Our task is to find the share of N replaced by P that brings the lattice parameter c of HfTi3N4 (Pmmm) to 6.35 Å, within 0.01 Å. Each trial is a calculation with PBEsol, run in VASP. Only a fixed set of settings can be run: 0, 6.25, 12.5 and 25 %.

A first calculation at 12.5 % gives 6.23 Å. This falls short of the target. A single run cannot tell us which way to move, so we add a run at 0 %. It gives 6.07 Å. The last two runs define a straight line. It meets the target at about 21.9 %, so we take the nearest setting, 25 %. The result is 6.35 Å. The result lies within the tolerance, so no further runs are needed.